To settle which biaxial strain in the (100) plane yields a band gap of 3.270 eV for Ge2SiN4 (I-42d), within 0.007 eV, a series of r2SCAN calculations was run in GPAW. Runs are available at -2.25, -1.5, -0.75 and 0 % and at no other settings.

To begin with, a run at −2.25 % gives 3.308 eV.

The search began at the edge of the range, where the result turned out too high. That narrowed the options to settings on one side only, and the following run, with −0.75 %, gives 3.246 eV.

Fitting a straight line to the last two points puts the target near −1.33 %. At −1.5 %, the nearest setting available, the result is 3.283 eV.

The search closes without a match. The target of 3.270 eV lies between the results for −1.5 % and −0.75 %, two adjacent settings, but both miss by more than the tolerance allows. Of the pair, −1.5 % comes nearest with 3.283 eV. Interpolating linearly between them puts the target at about −1.24 %.

Here is the full set of runs, in the order in which they were performed.

| strain (%) | band gap (eV) |
|---|---|
| −2.25 | 3.308 |
| −0.75 | 3.246 |
| −1.5 | 3.283 |